# Dependence of the minimum direct gap of CdSe (zinc blende) on the pressure

The question here is which pressure gives CdSe (zinc blende) a minimum direct gap of 0.509 eV, within 0.006 eV. It is answered by a series of PBEsol calculations in VASP 6.6.1. Calculations are available only at the settings 0, 1, 2, 3 and 4 GPa.

Starting at 0 GPa, the calculation produces 0.475 eV.
The result of the first run, made at an end of the range, is too low. Only settings on one side are left, and 2 GPa comes next, giving 0.544 eV.
A linear estimate from the last two results places the target near 1.0 GPa. The closest setting that can be used is 1 GPa, and it yields 0.511 eV.
This meets the target of 0.509 eV within the tolerance, and the search concludes after three runs.

The complete sequence of runs is shown in the table that follows, from first to last.

| pressure (GPa) | minimum direct gap (eV) |
|---|---|
| 0 | 0.475 |
| 2 | 0.544 |
| 1 | 0.511 |